The question here is at which share of Zn replaced by Mg the volume per atom of Zn3HgSe2S2 (Cm) reaches 22.5 Å³, within 0.1 Å³. We answer it with PET-OMat-S+D3(BJ) calculations in UPET. Keep in mind that runs are possible only at 0, 33.3, 50, 83.3 and 100 %, and at no other setting.

We begin at 83.3 %, which gives 24.4 Å³.

That is too high, and from one run we can't tell which way to go. So we try 50 % as well, which gives 23.6 Å³.

From the last two runs, a linear estimate says about 4 %. We go to 0 %, as close as we can get, and the result is 22.5 Å³.

This result is close enough to the target of 22.5 Å³, which ends the search.